Using VASP 6.6.1 at the PBEsol level, we calculate the density of states near the Fermi level of 12 crystals that contain tantalum one at a time until a value of 0.75 states/eV per atom, within 0.04 states/eV per atom, is found.

The candidates are listed below together with their volume per atom, as obtained in earlier calculations.

| candidate | structure | volume per atom (Å³) |
|---|---|---|
| BaTaSe2 | P-6m2 | 26.1 |
| Ta2VN3 | Amm2 | 10.0 |
| TaAl2 | fluorite | 19.9 |
| TaNb2VN4 | P3m1 | 10.1 |
| Ta2Cu3 | I4/mmm | 13.9 |
| ZrTa3C4 | Pmmm | 11.3 |
| TaRuGe2 | Heusler | 15.0 |
| Ta2VMoC2 | P3m1 | 12.6 |
| ZrTaSi2 | Pmmn | 16.7 |
| TaPbSe2 | P-6m2 | 23.7 |
| TiTaN | P31m | 12.5 |
| ScTaCd2As2 | F222 | 18.5 |

Earlier results for crystals that contain tantalum indicate that those with a larger volume per atom mostly also have a higher density of states near the Fermi level, and this trend guides the choice of candidates.

The search starts with ZrTa3C4, yielding 0.32 states/eV per atom. With the value too low, a larger volume per atom is sought, and ScTaCd2As2 (18.5 Å³) is selected. It returns 0.76 states/eV per atom. Agreement with 0.75 states/eV per atom is achieved within the tolerance, identifying this crystal as the one sought.